### TiO2 (rutile): finding the share of Ti replaced by Sn for a given density

Task: determine the share of Ti replaced by Sn for which the density of TiO2 (rutile) equals 5.40 g/cm³ to within 0.10 g/cm³, using rigid-ion Morse calculations in LAMMPS. The available settings are 0, 25, 50, 75 and 100 %. Runs cannot be performed anywhere else.

A first calculation at 75 % yields 6.35 g/cm³. The result is too high. To find the direction a second run is needed: at 100 % it gives 6.97 g/cm³. A linear estimate from the last two runs puts the target near 37 %. We take the closest setting, 25 %, and obtain 4.98 g/cm³. A straight line through the last two runs reaches the target at about 41 %. The nearest available setting is 50 %, which gives 5.68 g/cm³. Neither 25 % nor 50 % gives a result within the tolerance, although the target of 5.40 g/cm³ lies between them and no setting exists in between. The closest result is that of 50 %, namely 5.68 g/cm³. A straight line through the two results meets the target at about 40 %.